This record covers a search among 11 crystals that contain oxygen for a longitudinal speed of sound of 8.053 km/s within 0.200 km/s. The longitudinal speed of sound of each candidate was calculated individually, using optB88-vdW in VASP.

From earlier calculations, the volume per atom was available for every candidate:

```
candidate	volume per atom (Å³)
GeCO4 (I-4)	11.1
GeO2 (rutile)	9.8
Li2O (antifluorite)	8.2
CaTiO3 (cubic perovskite)	11.6
Sr3PbO (Pm-3m)	27.5
Ba3PbO (Pm-3m)	33.4
BaZrO3 (cubic perovskite)	15.1
SrTiO3 (cubic perovskite)	12.1
SnO2 (rutile)	12.5
Ca3PbO (Pm-3m)	22.5
SrCaTi2O6 (Fm-3m)	11.9
```

The choice was guided by earlier results for crystals that contain oxygen, among which a larger volume per atom mostly went with a lower longitudinal speed of sound.

A first calculation for Ca3PbO returned 4.878 km/s. With the result too low, the search moved to a smaller volume per atom: GeO2 (9.8 Å³), which gave 8.027 km/s. This crystal fulfilled the target, 8.053 km/s, and the search ended after two runs.